Locating the pressure that yields the required band gap in MgHgS2 (P-4m2)

To find the pressure giving MgHgS2 (P-4m2) a band gap of 0.97 eV (tolerance 0.01 eV), a series of LDA calculations was carried out in CP2K. The settings open to calculation are limited to 0, 1, 2 and 4 GPa.

A first run at 1 GPa yields 1.01 eV. As the result is too high and the direction is not yet known, a further run is made at 2 GPa. This gives 1.05 eV. The last two runs, joined by a straight line, reach the target at approximately 0.0 GPa. The next run is therefore at 0 GPa, which gives 0.97 eV. That is close enough to the target of 0.97 eV, and the search stops after three runs.